# Identifying, among crystals that contain boron, a crystal with a given effective hole mass

Which of 10 crystals that contain boron comes to an effective hole mass of 0.29 mₑ, within 0.03 mₑ, was determined through successive r2SCAN calculations in GPAW 26.7.0, one candidate per run. Before the calculations, the structures were relaxed with PBE. Values of the band gap from earlier calculations are available for all candidates and are given in the table.

| candidate | structure | band gap (eV) |
|---|---|---|
| GaInB2N4 | Pm | 2.184 |
| B3SbAsP | P3m1 | 0.661 |
| Ga2InB3N6 | P3m1 | 0.885 |
| BaB2C6 | Amm2 | 0.411 |
| Al2GaBAs4 | Pm | 0.701 |
| Al2GaBN4 | Pm | 4.142 |
| InB3N4 | P-43m | 3.865 |
| Al2GaB3P3N3 | P31m | 1.331 |
| B2PN | P3m1 | 0.639 |
| YScBN3 | P3m1 | 0.529 |

Among crystals that contain boron, a larger band gap has in earlier results mostly gone with a larger effective hole mass, which served as a guide in choosing the next candidate.

A calculation for Ga2InB3N6, the first candidate, yields 1.00 mₑ. The value being too high, the search turns to BaB2C6, which has a smaller band gap (0.411 eV). Its calculated value is 0.28 mₑ. BaB2C6 meets the target with 0.28 mₑ, after two runs.